At which biaxial strain in the (100) plane does the density of Ba2ScVN4 (P4mm) come to 5.60 g/cm³, within 0.01 g/cm³? Calculations with PET-OMAD-S in UPET are used to answer this. Runs are possible at -3.6, -2.4, -1.2 and 0 % only, so the answer has to be one of these settings.

The first run, at 0 %, gives 5.58 g/cm³. With the value too low, the choice of the next setting follows from the fact that stretching a crystal usually lowers its density. It is −2.4 %, with a result of 5.71 g/cm³. Between −2.4 % and 0 % the value crosses the target. The next run, at −1.2 %, gives 5.64 g/cm³. None of the settings meets the tolerance. The results for −1.2 % and 0 %, which are neighbours, lie on either side of 5.60 g/cm³. Closest is 0 % with 5.58 g/cm³, and linear interpolation between the two places the target near −0.4 %.